**A target band gap among crystals that contain selenium**

The task is to find, among 10 crystals that contain selenium, a crystal whose band gap is 2.24 eV to within 0.06 eV. Candidates are computed one by one with MN12-SX in VASP. The crystal structures had been relaxed beforehand with a different method, r2SCAN.

As a guide, the following table lists the mean atomic mass of each candidate, which is known beforehand.

<table>
<tr><th>candidate</th><th>structure</th><th>mean atomic mass (u)</th></tr>
<tr><td>SrBi2Se6</td><td>P-31m</td><td>109</td></tr>
<tr><td>Cd2HgSeS2</td><td>Imm2</td><td>95</td></tr>
<tr><td>AlGaCu2Se2S2</td><td>C2</td><td>56</td></tr>
<tr><td>AlGaSe2</td><td>I4/mcm</td><td>64</td></tr>
<tr><td>AlGaCu2Te2Se2</td><td>C2</td><td>80</td></tr>
<tr><td>AlPSe4</td><td>I-4</td><td>62</td></tr>
<tr><td>Zn2CdTeSe2</td><td>P3m1</td><td>88</td></tr>
<tr><td>ZnCd2SeS2</td><td>Imm2</td><td>72</td></tr>
<tr><td>Zn2BeTeSe2</td><td>P3m1</td><td>71</td></tr>
<tr><td>MgZn2TeSe2</td><td>P3m1</td><td>73</td></tr>
</table>

Among crystals that contain selenium, a higher mean atomic mass has mostly gone together with a smaller band gap in earlier results, and we use this to choose.

For the first candidate, Zn2CdTeSe2, the calculation gives 0.71 eV. The result lies below the target. We therefore move to AlGaCu2Se2S2, with a lower mean atomic mass of 56 u, and obtain 2.25 eV. Since the result lies within the tolerance, this is the crystal sought and no further candidates need checking.